Which of 11 crystals that contain magnesium has an effective hole mass of 3.772 mₑ, within 0.050 mₑ? The effective hole mass is calculated with PBEsol in VASP 6.6.1, one candidate at a time.

Earlier calculations give the following band gaps for the candidates.

```
candidate           band gap (eV)
Mg2Cd2TeS3 (P3m1)            0.33
Mg4ZnO5 (I4/mmm)             2.68
Mg3BeSe4 (P-43m)             2.60
Mg3ZnTeSe2S (Amm2)           0.78
Y4MgZnS8 (F-43m)             1.04
Mg6Te2Se3S (P3m1)            1.50
MgCd4S5 (I-4m2)              1.35
MgCd3TeSe3 (P3m1)            0.60
MgCdCu4Si2Se8 (Pm)           0.59
CsMg2TlCl6 (P-6m2)           4.37
MgMoO4 (I4_1/amd)            3.68
```

Among crystals that contain magnesium, a larger band gap has mostly gone with a larger effective hole mass in earlier results, and the search uses this.

The calculation for Y4MgZnS8, the first candidate, yields 0.549 mₑ.

Too low, so next comes a crystal with a larger band gap: MgMoO4, at 3.68 eV. It gives 3.774 mₑ.

It meets the target 3.772 mₑ, and the search ends with this crystal.